At which share of Mg replaced by Zn does the lattice parameter c of MgF2 (rutile) reach 3.14 Å, within 0.01 Å? SevenNet-l3i5 calculations in SevenNet 0.13.0 are used to find out. No settings other than 0, 25, 50, 75 and 100 % can be run.

The search begins at 25 %, with a result of 3.11 Å. This is too low, and one run does not show which way to go. A second run at 75 % gives 3.16 Å.

A linear estimate from the last two points gives about 55 %. The closest setting available, 50 %, gives 3.14 Å. With the result this close to 3.14 Å, within the tolerance, no further runs are needed. The search took three runs.